Finding the pressure that gives BaSrTa2O6 (Amm2) a chosen lattice parameter c

For BaSrTa2O6 (Amm2), the task is to find the pressure at which the lattice parameter c equals 10.8872 Å to within 0.0200 Å. The runs below are PBE calculations done in the unnamed code. Calculations are available at 0, 4, 8 and 16 GPa and at no other settings.

We start at 0 GPa. This gives 10.9980 Å. We know that pressure usually shortens the lattice parameters. With the current value too high, this points to 8 GPa as the next setting, which gives 10.7613 Å. If we draw a straight line through the last two results, it meets the target at roughly 3.7 GPa. We use the closest setting, 4 GPa, and obtain 10.8738 Å. That is close enough to 10.8872 Å, and no further runs are needed.